# A crystal with a given minimum optical phonon frequency among crystals of space group P-4m2

Among 10 crystals of space group P-4m2, we look for one with a minimum optical phonon frequency of 68 cm⁻¹, to within 4 cm⁻¹. Candidates are calculated one after another with PBE in GPAW 26.7.0.

Before the search, the bulk modulus of each candidate is known from previous calculations, as listed below.

```
candidate  bulk modulus (GPa)
Zn2TeSe                    50
AlInAs2                    58
LiInTe2                    26
Al2AsP                     75
MgZnO2                    122
Al2BiAs                    50
Ga2SbAs                    53
SiGe3                      68
AlInP2                     71
YGaN2                     132
```

Guide for the search: in earlier results for crystals of space group P-4m2, a higher bulk modulus mostly came with a higher minimum optical phonon frequency.

The calculation for Al2AsP, the first candidate, gives 120 cm⁻¹. Too high, so we move to a lower bulk modulus. For Zn2TeSe, with 50 GPa, the result is 60 cm⁻¹. Linear estimate for the bulk modulus: about 53 GPa. The nearest remaining candidate, Ga2SbAs at 53 GPa, gives 61 cm⁻¹. The result is too low. With a higher bulk modulus of 58 GPa, AlInAs2 is next and gives 70 cm⁻¹. The match is within the tolerance, so the search over crystals is complete.